Here the task is to find which biaxial strain in the (001) plane gives YIn3 (Cu3Au type) a volume per atom of 21.8 Å³, within 0.1 Å³, and LDA calculations in SIESTA 5.4.2 do the work. We're limited here, because the only settings available for a run are -4.5, -3, -1.5 and 0 %.

Beginning at -1.5 %, the result is 22.5 Å³. What we have so far is too high. Physics helps here: stretching a crystal usually gives it more volume. Following that, the next setting is -4.5 %, and it gives 21.8 Å³. So we have hit the target of 21.8 Å³ within the tolerance, and it took two runs in total.